We have 16 crystals that contain copper, and we want to find one with a formation energy of −0.442 eV/atom, within 0.070 eV/atom. The formation energy is calculated with SevenNet-0 in SevenNet, one candidate at a time. The table below lists the mean atomic mass of each candidate, which is already known:

| candidate | structure | mean atomic mass (u) |
|---|---|---|
| GaInCuAgO4 | P3m1 | 52 |
| Cu3Ag3Sn2 | Pm | 94 |
| LaCuC2O6 | R-3 | 32 |
| CuS | P4_2/mmc | 48 |
| CuPb3Te2Se2 | Pm | 137 |
| Cu2ZnSnS4 | I-4 | 55 |
| MgCu4Sn | F-43m | 66 |
| BaCu2O2 | I4_1/amd | 59 |
| InNiCuAg | Pmmm | 86 |
| CuO | rock salt | 40 |
| CoCu3 | Cu3Au type | 62 |
| Cs2CuAsCl6 | Fm-3m | 62 |
| Zn2CdCuO4 | Pm | 46 |
| LaCuO2 | P6_3/mmc | 59 |
| CuSe | P4_2/mmc | 71 |
| Co2Cu4PdPt | P4mm | 84 |

Among crystals that contain copper, a higher mean atomic mass mostly goes together with a higher formation energy, as earlier results show. This gives us a useful hint for choosing the next candidate.

1. We begin the search with CuS. The result is −0.098 eV/atom.
2. To bring the value down, a crystal with a lower mean atomic mass is needed. CuO, with a mean atomic mass of 40 u, gives −0.445 eV/atom.

This falls within the tolerance, so the search is complete after two runs, and this crystal is our answer.